# Which crystal fits? A target change in volume per atom among copper-doped crystals

Which of 12 copper-doped crystals has a change in volume per atom of 0.8 %, within 0.1 %? We calculate the change in volume per atom for one candidate at a time. Each run uses LDA in the unnamed code.

Previous calculations provide the distance to the site's neighbours for all candidates. They are listed in the following table.

| candidate | crystal structure | defect | mean distance to neighbours (Å) |
|---|---|---|---|
| MnZnS2 | P4/mmm | Cu-doped, cell of 32 atoms | 2.48 |
| FeNiPt2 | P4/mmm | Cu-doped, cell of 32 atoms | 2.64 |
| AlNi | CsCl type | Cu-doped, cell of 32 atoms | 2.47 |
| Al4RhRu3 | Im-3m | Cu-doped, cell of 32 atoms | 2.58 |
| Ni | fcc | Cu-doped, cell of 27 atoms | 2.43 |
| TiCoNiSi6 | I4mm | Cu-doped, cell of 36 atoms | 2.36 |
| CoO | R-3m | Cu-doped, cell of 28 atoms | 2.11 |
| Zn3BeCd4Te8 | Pm | Cu-doped, cell of 32 atoms | 2.53 |
| LiAg7 | Fm-3m | Cu-doped, cell of 32 atoms | 2.76 |
| LaPd2As2 | I4/mmm | Cu-doped, cell of 25 atoms | 2.43 |
| Co3Ni2Si10 | C2/m | Cu-doped, cell of 30 atoms | 2.35 |
| CoPdIr2Si8 | Cmmm | Cu-doped, cell of 24 atoms | 2.42 |

Among copper-doped crystals, a larger distance to the site's neighbours mostly goes with a smaller change in volume per atom. This is known from earlier results. It guides the choice of candidates.

The first candidate is Cu-doped LaPd2As2. Its change in volume per atom comes out as -0.6 %. The last result is too low. We therefore try Cu-doped CoO, whose distance to the site's neighbours of 2.11 Å is smaller. This gives 0.9 %. The result is close enough to the target. This crystal is the answer.